Target: electron affinity of 2.07 eV, within 0.09 eV, among 10 films that contain aluminium. Method vdW-DF-C09, program SIESTA 5.4.2, one candidate per run. Relaxation of the structures had been done with PBEsol in advance.

Earlier calculations give the band gap of all candidates. They are collected in the following table.

```
candidate          crystal structure    film  band gap (eV)
Al3Ga2AsP4(11-20)                R3m   5.8 Å            0.3
Al2O3(0001)                     R-3c  10.9 Å            4.9
Sc4AlN5(100)                    I4/m  13.9 Å            0.4
Li4TaAlO6(010)                  Amm2   5.2 Å            3.1
ScAlN2(11-20)                   P3m1   6.7 Å            2.4
Al2Ga2P3Cl3(100)                  C2  20.5 Å            1.2
AlGa5N6(10-10)                  P31m  14.3 Å            2.2
AlB3PN3(010)                      Cm   5.6 Å            1.6
AlGa2SbAs2(100)               Pmn2_1   8.2 Å            0.9
Li3Al2GaO6(010)                 C2/m   4.3 Å            2.4
```

For films that contain aluminium, a larger band gap has mostly been found together with a smaller electron affinity in earlier results. The next candidate was selected on this basis.

Al2Ga2P3Cl3(100) is calculated first: 4.26 eV. To bring the value down, Al2O3(0001) is calculated (band gap 4.9 eV, larger): 1.80 eV. To raise the value, Li4TaAlO6(010) is calculated (band gap 3.1 eV, smaller): 2.10 eV. This matches the target within the tolerance, and the search ends with this crystal.